To establish the biaxial strain in the (0001) plane at which the in-plane stress of ZnO (wurtzite) equaled -7.2 GPa to within 0.6 GPa, a series of WC calculations was run in SIESTA 5.4.2. Only the settings -3, -1.5, +1.5 and +3 % were available for the calculations.

A first calculation was performed at -1.5 % and yielded -3.2 GPa.

It is known that more stretching needs more tensile stress. As the current value was too high, -3 % was tried next and yielded -7.0 GPa.

This met the target of -7.2 GPa within the tolerance, completing the search after two runs.